Goal: find the biaxial strain in its plane at which the ionisation energy of CdI2 (single layer) reaches 6.975 eV, within 0.010 eV. Calculations with HSE06 in VASP 6.6.1 are used to answer this. Before these calculations, all crystal structures had been relaxed with PBEsol. Only 0, +0.75, +1.5 and +2.25 % are available as settings for the runs.

A first run is made at 0 % and gives 6.951 eV. Since the opening run already used the extreme setting and fell short, the search can only move one way from here. Running +1.5 % next: 7.064 eV. Since the results at 0 % and +1.5 % bracket the target, +0.75 % is tried next and gives 7.000 eV. Neither 0 % nor +0.75 % comes within tolerance of the target, although the two neighbours bracket 6.975 eV. Of the two, 0 % is closer, at 6.951 eV. By linear interpolation the target would sit at about +0.37 %.